The pressure is sought at which Rb2S (antifluorite) has a static permittivity of 5.61, with a tolerance of 0.04. Calculations with PBEsol in Quantum ESPRESSO decide the question. The set of permitted settings is restricted to 0, 1, 2 and 3 GPa.

A first calculation at 0 GPa returns 6.29. With 1 GPa, the next run gives 5.87. This setting was chosen because the first run, made at the outermost available setting, gave a value above the target, which leaves settings on one side only. The linear estimate based on the last two runs is 1.6 GPa. At 2 GPa, the nearest setting available, the result is 5.60. The tolerance is met, and no further runs are needed. The search took three runs.